### Finding the biaxial strain in the (110) plane that gives BaTiO3 (P4mm) the wanted density

This search concerns BaTiO3 (P4mm). We want the biaxial strain in the (110) plane at which its density is 6.262 g/cm³, within 0.020 g/cm³. All runs use LDA in ABINIT. Pick the setting from this list: -0.8, 0, +0.8 and +1.6 %. Other values cannot be run.

First we calculate at 0 %. This gives 6.304 g/cm³. So far the result is too high. We use a known fact here: stretching a crystal usually lowers its density. This points to +0.8 %, which gives 6.229 g/cm³. Settings 0 % and +0.8 % sit next to each other. The target 6.262 g/cm³ falls between their results. Neither is close enough. The nearer one is +0.8 %, with 6.229 g/cm³. Drawing a line between them, we reach the target at about +0.45 %.